The question was at which biaxial strain in the (110) plane the volume per atom of Rh (fcc) reaches 13.365 Å³, within 0.040 Å³. I answered it with HISS calculations in the unnamed plane-wave code. Keep in mind that the calculations can only be done at -2, -1, 0, +1 and +2 %.

The first run, at +1 %, gave 13.569 Å³. With the current value too high, and given that stretching a crystal usually gives it more volume, the sensible next step was -1 %. It produced 13.213 Å³. Going by a straight line through the last two points, about -0.1 % should hit the target. The nearest setting, 0 %, gave 13.385 Å³. With that, the target of 13.365 Å³ is met within the tolerance, and the search is done.

All of the runs above are collected here in the order I ran them.

| strain (%) | volume per atom (Å³) |
|---|---|
| 1 | 13.569 |
| -1 | 13.213 |
| 0 | 13.385 |